## Locating a chosen band gap within crystals of space group R32

Which of 9 crystals of space group R32 has a band gap of 5.8 eV, within 0.1 eV? To answer this, I calculated the band gap of one candidate after another with mBJ in VASP. The structures used here are those obtained from an earlier relaxation with PBEsol.

The following table lists the mean atomic mass of each candidate, which was known before the search.

| candidate | mean atomic mass (u) |
|---|---|
| Na2TaNO6 | 34 |
| HfZnO3 | 58 |
| ScAlO3 | 24 |
| ScInO3 | 42 |
| SrZrAl2O6 | 33 |
| ScIn3O6 | 49 |
| ZnSnO3 | 46 |
| CsBe2BO3F2 | 28 |
| CdSnO3 | 56 |

Among crystals of space group R32, a higher mean atomic mass has mostly gone with a smaller band gap in earlier results, and I chose candidates accordingly.

1. Starting with CdSnO3, I obtain 2.3 eV.
2. The value is below the target. Moving to a lower mean atomic mass, I calculated Na2TaNO6, whose mean atomic mass is 34 u, and found 4.1 eV.
3. To raise the result, I turned to ScAlO3, which has a lower mean atomic mass of 24 u. Its result is 5.8 eV.

With this result, the crystal meets the target value 5.8 eV, and no further candidates were needed.